**Which biaxial strain in its plane gives MgZnAsCl (single layer) the wanted mean nearest-neighbour distance**

For MgZnAsCl (single layer), the biaxial strain in its plane is changed until the mean nearest-neighbour distance comes to 2.521 Å, within 0.001 Å. Method: PBE. Program: Quantum ESPRESSO 7.5. Runs are available only at -0.5, 0, +0.5 and +1 %.

Starting at 0 % gives 2.507 Å. The value is too low, and stretching a crystal usually moves its atoms apart. So +0.5 % comes next. It gives 2.514 Å. A straight line through the last two runs reaches the target at about +1.00 %. The nearest setting available is +1 %. It gives 2.521 Å. This meets the target of 2.521 Å. No further runs.